**Dependence of the band gap of BaS (rock salt) on share of Ba replaced by Sr**

At what share of Ba replaced by Sr does the band gap of BaS (rock salt) come to 2.025 eV, within 0.010 eV? Calculations with PBEsol in Quantum ESPRESSO answer this. Results are available solely for 0, 25, 75 and 100 %.

At 25 % the result is 2.071 eV. To learn which way lowers the value, which is too high, a second run at 0 % follows, with 2.025 eV. The target of 2.025 eV is thus met within the tolerance.